**Selecting one of the crystals of three elements by its elastic constant C33**

The aim is to find, among 12 crystals of three elements, a crystal whose elastic constant C33 is 157.18 GPa within 20.00 GPa. Each candidate is calculated in turn with PET-OMat-S in UPET 0.3.1. The table below gives the mean nearest-neighbour distance of each candidate. All values come from earlier calculations.

```
candidate	structure	mean nearest-neighbour distance (Å)
NbReW2	P4mm	2.76
TiNbN2	P3m1	1.97
NiAg2Ru	P4/mmm	2.69
TaSiC2	R3m	1.97
MnAl2Ni3	P4/mmm	2.50
Cu7Ag2Pt3	P-4m2	2.64
Ti2InW	P4/mmm	2.79
FeCo2Au4	R-3m	2.72
In4CuPd	I422	2.83
TiNiSi	P-62m	2.42
Si5SnN8	R-3m	1.85
TaNb4C5	P-6m2	2.28
```

The choice of candidates is guided by earlier results for crystals of three elements. In these, the elastic constant C33 is mostly lower when the mean nearest-neighbour distance is larger.

The first calculation, for FeCo2Au4, gives 212.57 GPa. Since the value is too high, In4CuPd is taken next for its larger mean nearest-neighbour distance of 2.83 Å. The result is 85.10 GPa. From a straight line through the last two results, the target lies at a mean nearest-neighbour distance of about 2.77 Å. The next candidate is NbReW2, with 2.76 Å. Its result is 460.29 GPa. Drawing a straight line through the last two results gives a mean nearest-neighbour distance near 2.82 Å. Ti2InW, with a mean nearest-neighbour distance of 2.79 Å, is the nearest candidate left and yields 169.63 GPa. This crystal meets the target within the tolerance. The search is complete.